**A screen of crystals of space group R3m by elastic constant C44**

Here the question is which of 11 crystals of space group R3m gives an elastic constant C44 of 58 GPa. A deviation of 3 GPa is allowed. The elastic constant C44 is calculated candidate by candidate, using PET-OMat-S in UPET 0.3.1. The table below shows the volume per atom for each candidate. These values come from earlier calculations.

```
candidate    volume per atom (Å³)
LaCrFeO4                    14.26
NaTiIN                      18.73
BaZn2Ni                     23.15
ZnGeAsP                     22.29
ZrTiWC2                     12.89
GaInBiAs                    31.55
Al2In2SbAs3                 27.96
In7As6P                     29.20
Al2Ga3P4N                   18.95
Co7W3Mo3                    12.74
Al5NiRu                     14.69
```

Among crystals of space group R3m, a larger volume per atom mostly goes with a lower elastic constant C44. Earlier results show this. We use it to pick the next candidate. The first calculation is for Al2In2SbAs3. It gives an elastic constant C44 of 23 GPa. Too low. The next candidate needs a smaller volume per atom. That is Al2Ga3P4N, at 18.95 Å³. Its result is 43 GPa. The result is below the target. A crystal with a smaller volume per atom is needed. LaCrFeO4 has a volume per atom of 14.26 Å³, and it gives 58 GPa. The search ends here. This crystal is the one sought.